Selection of a crystal by minimum direct gap from crystals of space group R3m

Among 13 crystals of space group R3m, a crystal with a minimum direct gap of 3.239 eV, within 0.100 eV, was sought. Candidates were calculated one after another with optB86b-vdW in VASP. The mean nearest-neighbour distance of each candidate was known from earlier calculations and is listed in the table below.

\begin{tabular}{lr}
\hline
candidate & mean nearest-neighbour distance (Å) \\
\hline
GaInP2 & 2.4184 \\
Al2CS & 2.0393 \\
WTeS & 2.5342 \\
Ga2TeSe & 2.5189 \\
Mg2Hg3SeS4 & 2.5145 \\
SnBiSbTe4 & 3.0975 \\
Mg2Zn3SeS4 & 2.3855 \\
GeS & 2.5585 \\
Si3Ge & 2.3725 \\
GaInN2 & 2.0035 \\
InSe & 2.6698 \\
NaCNO & 1.5114 \\
NaSeCN & 1.6865 \\
\hline
\end{tabular}

Earlier results for crystals of space group R3m had shown that those with a larger mean nearest-neighbour distance mostly had a smaller minimum direct gap. This guided the choice of candidates.

The first candidate, InSe, gave a minimum direct gap of 0.226 eV. This was too low, so a crystal with a smaller mean nearest-neighbour distance came next: NaSeCN, with 1.6865 Å. It gave 3.196 eV. With this result, the crystal that had been sought was found after two runs.